Our target is a lattice parameter c of 3.3260 Å for NbS (WC type), within 0.0100 Å, and the setting to vary is the share of S replaced by Se. Each run is a PET-OMAD-S calculation in UPET 0.3.1. The calculations can only be run at a fixed set of settings, however: 0, 25, 50, 75 and 100 %.

Starting at 75 %, we obtain 3.4407 Å. Too high, then. Since one result says nothing about the direction of change, a further run follows at 50 %, producing 3.3751 Å.

A straight line through the last two runs reaches the target at about 31 %. The nearest available setting is 25 %, which gives 3.3242 Å. This falls within the tolerance of the target, and the search ends after three runs.